We search 13 crystals that contain magnesium for one with an effective electron mass of 0.460 mₑ, give or take 0.010 mₑ, running r2SCAN in VASP for one candidate at a time. We take structures that were relaxed beforehand with LDA, not with the method of these calculations.

Earlier calculations give the minimum direct gap for each candidate, listed in the table below.

```json
[
  {"candidate": "MgZnSe2", "structure": "R3m", "minimum direct gap (eV)": 2.41},
  {"candidate": "Mg6ZnCdS8", "structure": "Cmmm", "minimum direct gap (eV)": 1.53},
  {"candidate": "Mg3ZnSe4", "structure": "P4/mmm", "minimum direct gap (eV)": 1.38},
  {"candidate": "CaMgSi2O6", "structure": "C2/c", "minimum direct gap (eV)": 6.13},
  {"candidate": "MgZnF4", "structure": "Cmmm", "minimum direct gap (eV)": 5.89},
  {"candidate": "MgSiO3", "structure": "C2/m", "minimum direct gap (eV)": 5.86},
  {"candidate": "MgZnSi2O6", "structure": "R3", "minimum direct gap (eV)": 5.83},
  {"candidate": "MgZn2CdO4", "structure": "Pmm2", "minimum direct gap (eV)": 1.26},
  {"candidate": "Mg5CdTe6", "structure": "C2", "minimum direct gap (eV)": 1.66},
  {"candidate": "Mg6ZnCdSe8", "structure": "Cmmm", "minimum direct gap (eV)": 0.84},
  {"candidate": "MgZnGe2O6", "structure": "R3", "minimum direct gap (eV)": 4.03},
  {"candidate": "MgGeO3", "structure": "R-3", "minimum direct gap (eV)": 5.11},
  {"candidate": "MgPbSe2", "structure": "R3m", "minimum direct gap (eV)": 1.87}
]
```

Earlier results for crystals that contain magnesium show that those with a larger minimum direct gap mostly have a larger effective electron mass. This guides the choice of candidates.

We start with MgSiO3 and get 0.443 mₑ. The result lies below the target. Next is CaMgSi2O6, whose minimum direct gap is larger (6.13 eV), and it yields 0.453 mₑ. This crystal fits 0.460 mₑ, so the search closes after two runs.